## Finding the pressure at which Li2Te (antifluorite) reaches a chosen lattice parameter a

The aim here is to find the pressure at which the lattice parameter a of Li2Te (antifluorite) reaches 6.34 Å, within 0.01 Å. This is done with calculations using PBEsol in Quantum ESPRESSO 7.5. It should be kept in mind that runs are possible only at 0, 1.5, 3 and 4.5 GPa.

The value at 0 GPa, the first setting tried, is 6.45 Å. Because pressure usually shortens the lattice parameters, and the value at this point is too high, it makes sense to move to 3 GPa. This run gave 6.25 Å. A straight line through the last two runs reaches the target at about 1.7 GPa. The nearest setting available is 1.5 GPa, which gives 6.34 Å. This meets the target of 6.34 Å within the tolerance, and the search ends.